The aim is to find, among 13 crystals of four elements, a crystal whose maximum zone-centre phonon frequency without LO shift comes to 728.1 cm⁻¹ within 20.0 cm⁻¹. The maximum zone-centre phonon frequency without LO shift of one candidate at a time is calculated with PBEsol in VASP.

Earlier calculations give the volume per atom of each candidate, and these values are listed in the following table.

| candidate | volume per atom (Å³) |
|---|---|
| SrHf2PbO6 (P4/mmm) | 13.793 |
| Cs2Pb2Br3Cl3 (P-4m2) | 37.972 |
| AlGa3Sb3As (R3m) | 27.302 |
| ScAl2GaN4 (P3m1) | 11.602 |
| Al3CoNiRh (P4mm) | 12.084 |
| ZrHfGe2O8 (P-4m2) | 12.348 |
| MgSnPbTe3 (P3m1) | 30.220 |
| Ga5SbAs2P2 (I-4m2) | 22.669 |
| Li4YTaO6 (C2) | 10.130 |
| BaSrZr2O6 (Imm2) | 14.237 |
| Ca2NbAlO6 (Fm-3m) | 11.217 |
| VWCN (P3m1) | 9.461 |
| AlInSbP (R3m) | 27.210 |

In earlier results for crystals of four elements, a lower maximum zone-centre phonon frequency without LO shift mostly appears together with a larger volume per atom, and the search used this relation to decide which candidates to calculate.

1. The search starts with Cs2Pb2Br3Cl3, whose maximum zone-centre phonon frequency without LO shift comes out at 213.1 cm⁻¹.
2. To bring the value up, the search turns to Ga5SbAs2P2, which has a smaller volume per atom of 22.669 Å³. Its result is 350.1 cm⁻¹.
3. Since the value lies below the target, the search moves to a smaller volume per atom and takes VWCN (9.461 Å³), which yields 730.6 cm⁻¹.

With this the search ended, since this crystal meets the target of 728.1 cm⁻¹, after three runs in total.